We searched 8 crystals that contain nitrogen for a minimum optical phonon frequency of 219.1 cm⁻¹ within 5.0 cm⁻¹, running TPSS in VASP 6.6.1 on one candidate at a time.

The known mean atomic mass of all candidates is given below.

| candidate | structure | mean atomic mass (u) |
|---|---|---|
| YAlN2 | R-3m | 36 |
| YGaN2 | R-3m | 47 |
| ScAlN2 | R-3m | 25 |
| Mg4HfN4 | P-43m | 37 |
| InN | wurtzite | 64 |
| GaN | wurtzite | 42 |
| KYMgN2 | P-4m2 | 36 |
| Mg4ZrN4 | P-43m | 27 |

The choice was guided by earlier results for crystals that contain nitrogen: a higher mean atomic mass mostly went with a lower minimum optical phonon frequency.

1. The first candidate was KYMgN2, with a minimum optical phonon frequency of 40.4 cm⁻¹.
2. This was too low, so the next candidate had a lower mean atomic mass: ScAlN2, at 25 u. It gave 218.5 cm⁻¹.

This was the crystal the search had been looking for, found after two runs.